**Looking for the biaxial strain in its plane that gives MgSnO2 (single layer) the wanted film height**

This search looks for the biaxial strain in its plane that brings the film height of MgSnO2 (single layer) to 6.708 Å (tolerance 0.020 Å). Calculations use r2SCAN in VASP. The available settings are limited to -2, -1, 0, +1 and +2 %, and the answer must be sought among these.

The first run, at -1 %, gives 6.865 Å.

That is too high, and one run doesn't show which way to go, so we tried -2 % next. It gives 6.953 Å.

From a straight line through the two latest results, the target should be near +0.8 %. At +1 %, the closest option, the result is 6.716 Å.

That is within the tolerance, so the search stops here after three runs.